### Finding the biaxial strain in the (001) plane that gives BeSe (zinc blende) the volume per atom we want

We run UPET with PET-MAD-S 1.6 on BeSe (zinc blende) and change the biaxial strain in the (001) plane until the volume per atom lands on 17.062 Å³, within 0.020 Å³. Here the calculations cover -2.25, -1.5, -0.75 and 0 % and no other settings.

The first run, at 0 %, gives 17.213 Å³.

Right now we are too high. Here the physics helps: stretching a crystal usually gives it more volume. That points us to −0.75 %, which gives 17.059 Å³.

With 17.059 Å³ at −0.75 %, we meet the target of 17.062 Å³ and stop.